The shear modulus we want: a search through crystals of space group P4/mmm that contain hydrogen

The task is to find, among 11 crystals of space group P4/mmm that contain hydrogen, one whose shear modulus is 72.2 GPa, within 2.0 GPa. I calculate candidates one by one with PBEsol in VASP. We already have the volume per atom for every candidate from earlier calculations. They are:

```
candidate,volume per atom (Å³)
K2HF,19.9
KNaH2,18.3
K2HI,37.0
Na2HI,27.0
SrCaLi2H6,9.9
YHF2,19.8
RbTlH2,19.6
Na2HF,12.9
MgGaHC,10.5
Li2HI,20.0
LiNiH2,6.2
```

For crystals of space group P4/mmm that contain hydrogen, earlier results show the shear modulus mostly falling as the volume per atom rises. I use this to pick the next candidate. The first candidate is SrCaLi2H6, with a shear modulus of 52.7 GPa. That is too low, so I take a crystal with a smaller volume per atom next: LiNiH2, whose volume per atom is 6.2 Å³. It gives 71.4 GPa. This lies within the tolerance, so the search ends with this crystal after two runs.